Searching films that contain oxygen for a chosen ionisation energy

We look for a crystal with an ionisation energy of 9.423 eV within 0.200 eV among 11 films that contain oxygen. Each candidate gets its own PBE0@PBE calculation in GPAW. Before these calculations, PBEsol relaxes the crystal structures.

Earlier calculations supply the band gap for all candidates. We list them in the table below.

```
candidate       crystal structure    film  band gap (eV)
Mg2ZnCdO4(110)               P4mm  11.0 Å            3.2
TaNO(001)                  P2_1/c   5.1 Å            4.0
BaSeO3(100)                P2_1/m   8.9 Å            5.9
Zr4HfO10(100)                I4/m   8.0 Å            3.1
CO2(0001)                  P3_121   4.6 Å            8.5
ZrSiO4(110)              I4_1/amd   9.4 Å            7.2
GeSnO4(010)                  Cmmm   6.6 Å            3.6
AlNO4(100)                   P2_1  11.6 Å            4.7
Nb2O5(100)                   Pmmn   9.5 Å            4.7
Sr2ZnWO6(010)              P2_1/c   5.6 Å            5.4
LaYO3(010)                 P2_1/m   5.6 Å            4.6
```

We let earlier results guide the choice: for films that contain oxygen, the ionisation energy is mostly higher where the band gap is larger.

We start with Zr4HfO10(100), which gives 5.583 eV.

The result falls short of the target. Next comes ZrSiO4(110), whose band gap is larger at 7.2 eV, and it yields 9.489 eV.

With this the target 9.423 eV is reached, and this crystal is our answer. The search uses two runs.